# Finding the thickness of a film with (110) faces that gives InN (zinc blende) the wanted electron affinity

Using AM05 in SIESTA, we look for the thickness of a film with (110) faces at which the electron affinity of InN (zinc blende) equals 4.36 eV to within 0.02 eV. Keep in mind that calculations are available only at 5.4, 8.9, 12.5 and 16.1 Å, so the answer has to be one of these settings.

Starting at 16.1 Å, we find 4.78 eV. Result of the first run, at an extreme setting: too high. Settings on one side are therefore excluded, and 12.5 Å is run next. It gives 4.71 eV. We moved in the right direction but fell short, so the next run is at 8.9 Å, further on. It gives 4.60 eV. Since the last step helped but did not reach the target, we push on to 5.4 Å and get 4.36 eV. That is within the tolerance, which ends the search after four runs.

To close, the table shows all runs in the order in which they were made.

| thickness (Å) | electron affinity (eV) |
|---|---|
| 16.1 | 4.78 |
| 12.5 | 4.71 |
| 8.9 | 4.60 |
| 5.4 | 4.36 |